Target: a formation energy of −1.419 eV/atom (within 0.100 eV/atom) among 13 crystals that contain calcium. Candidates are calculated one at a time with MACE-MPA-0 using MACE.

The following values of mean nearest-neighbour distance come from earlier calculations on the candidates.

| candidate | structure | mean nearest-neighbour distance (Å) |
|---|---|---|
| CaZrAl2O6 | R32 | 1.95 |
| Sr7CaZr8O24 | Pm-3m | 2.27 |
| K2Ca2BiAs | P4mm | 3.19 |
| CaCd2 | P6/mmm | 3.08 |
| CaZn5 | P6/mmm | 2.71 |
| Ba2CaNb3O9 | Cmmm | 2.21 |
| KCaNbSnO6 | F-43m | 2.18 |
| CaZr2SnO6 | P4/mmm | 2.25 |
| Ca2TiSiO6 | P4/mmm | 1.98 |
| Ca2LaIrO6 | R-3 | 2.11 |
| Ca2CdO3 | P-3m1 | 2.39 |
| CaMg3Se4 | Cm | 2.62 |
| CsCaI3 | Cmcm | 3.32 |

The candidates are crystals that contain calcium. Earlier results for crystals that contain calcium indicate that a larger mean nearest-neighbour distance mostly comes with a higher formation energy, and this guides which candidate is tried.

The search begins with CaZn5, whose formation energy comes out at −0.231 eV/atom.

The next candidate, KCaNbSnO6, has a smaller mean nearest-neighbour distance of 2.18 Å and gives −2.415 eV/atom.

By linear estimate from the last two results, the target lies near a mean nearest-neighbour distance of 2.42 Å. The closest remaining candidate, Ca2CdO3 at 2.39 Å, gives −2.466 eV/atom.

Ca2CdO3 does not follow the rule of thumb, and the mean nearest-neighbour distance evidently is not all that matters. The search goes on. The next candidate, CaMg3Se4, has a larger mean nearest-neighbour distance of 2.62 Å and gives −1.375 eV/atom.

The value lies within the tolerance, so this crystal is the answer to the search.